### Finding the right electron affinity among films that contain selenium

Which of these 13 films that contain selenium has an electron affinity of 4.34 eV, give or take 0.05 eV? We work through them one by one with PBEsol runs in Quantum ESPRESSO. For a start, here is the band gap of each candidate from earlier calculations.

| candidate | crystal structure | film | band gap (eV) |
|---|---|---|---|
| Zn5Se4S(100) | I-4m2 | 5.9 Å | 1.943 |
| Ca2Ge2Te3Se3(010) | Cm | 7.2 Å | 0.520 |
| Cd2HgSeS2(11-20) | P3m1 | 6.3 Å | 1.312 |
| Hg4TeSeS2(010) | Cm | 8.6 Å | 0.640 |
| GeSnSb2Te3Se2(010) | Cm | 5.9 Å | 0.730 |
| Cd2Hg2Te3Se(11-20) | P3m1 | 11.3 Å | 0.802 |
| ZnBe3Se2S2(11-20) | R3m | 7.2 Å | 2.462 |
| ZnSe(11-20) | wurtzite | 7.9 Å | 2.160 |
| Hg2SeS(010) | Cm | 6.4 Å | 1.161 |
| Zn6Te5Se(100) | C2 | 19.1 Å | 1.425 |
| Pb5Te4Se(11-20) | R-3m | 9.0 Å | 0.826 |
| Mg4TeSe3(010) | Cm | 4.3 Å | 2.948 |
| CsRbSe(100) | P4/nmm | 5.7 Å | 1.625 |

Among films that contain selenium, a larger band gap mostly goes with a smaller electron affinity in earlier results. We use that to guide the choice. Mg4TeSe3(010) goes first and gives 3.25 eV. That falls short. Trying a smaller band gap with Zn5Se4S(100) (1.943 eV) gives 3.73 eV. Drawing a straight line through the two latest points suggests a band gap near 0.666 eV. So next is Hg4TeSeS2(010) (0.640 eV): 4.64 eV. A straight line through the last two results puts the target at a band gap of about 1.070 eV. Of those left, Hg2SeS(010) (1.161 eV) is closest, and it gives 4.49 eV. Going by a linear estimate, the target sits at a band gap of about 1.682 eV. We ran CsRbSe(100) (1.625 eV), the closest left, and got 1.42 eV. From a straight line through the last two results, we'd want a band gap near 1.184 eV. Cd2HgSeS2(11-20) comes nearest (1.312 eV) and gives 4.32 eV. So this crystal is the one the search was after. Done after six runs.